# Finding the share of Hf replaced by Zr at which Hf (hcp) reaches a target density of states near the Fermi level

At which share of Hf replaced by Zr does the density of states near the Fermi level of Hf (hcp) reach 0.91 states/eV per atom, within 0.01 states/eV per atom? Calculations with PBE in VASP 6.6.1 answer this. Calculations can be done at 0, 25, 50, 75 and 100 % and at no other setting.

The first value, obtained at 100 %, is 1.12 states/eV per atom.
A value that is too high at the outermost setting leaves a single direction open. The search therefore continues with 75 % and obtains 1.06 states/eV per atom.
The direction was right, but the step was too short. A run further on, at 50 %, gives 1.02 states/eV per atom.
Moving in the same direction, since the last step did not go far enough, the next run at 25 % yields 0.96 states/eV per atom.
A straight line through the last two runs reaches the target at about 4 %. The nearest setting available is 0 %, which gives 0.91 states/eV per atom.
This is within the tolerance, and the search ends.